The biaxial strain in the (0001) plane at which the band gap of WS2 (R3m) reaches 0.870 eV, within 0.009 eV, is sought by calculations with LDA in SIESTA. Runs are possible only at the following settings: -4.5, -3, -1.5 and 0 %.

The first run, at 0 %, gives 0.777 eV. The first run was made at one end of the available settings, and its value was too low. Only settings on one side remain, so -1.5 % was run next. It gave 0.814 eV.

Since the target was approached but not reached, the next run is made further on, at -4.5 %, giving 0.962 eV. From a straight line through the two most recent results, the target is expected near -2.6 %. At -3 %, the closest available setting, 0.876 eV is obtained. The result is close enough to 0.870 eV, so the search is ended. In total, four runs were made.